In this section I look for the biaxial strain in the (001) plane that brings the strain normal to the plane of Na3LiNb4O12 (C2) to -0.3 %, within 0.1 %, with calculations done in UPET at the PET-MAD-S 1.6 level. Only the settings -1.5, -0.75, +0.75 and +1.5 % were available for the runs.

The first run, at -0.75 %, gives 0.3 %. Physics gives a clear hint here: a crystal that is stretched in a plane usually gets thinner across it. With the value too high, the next setting to try was +1.5 %, and it produced -0.5 %. A straight line through the last two runs reaches the target at about +0.94 %, so the next run was made at the nearest available setting, +0.75 %, which gives -0.2 %. This value is sufficiently close to the target, and so no further runs were needed.